## Finding the biaxial strain in the (001) plane that gives Fe6CoPt (P4/mmm) a chosen mean nearest-neighbour distance

Our goal: tune the biaxial strain in the (001) plane until the mean nearest-neighbour distance of Fe6CoPt (P4/mmm) comes to 2.4520 Å, to within 0.0004 Å. Each run is an EAM calculation done in LAMMPS 22 Jul 2025. Keep in mind that runs are possible only at -0.5, 0, +0.5 and +1 %, and at no other setting.

Starting at 0 %, we get 2.4549 Å.

Here the physics tells us where to go: stretching a crystal usually moves its atoms apart. Our value is too high, so we step to -0.5 % and get 2.4522 Å. That falls within the tolerance, so we are done.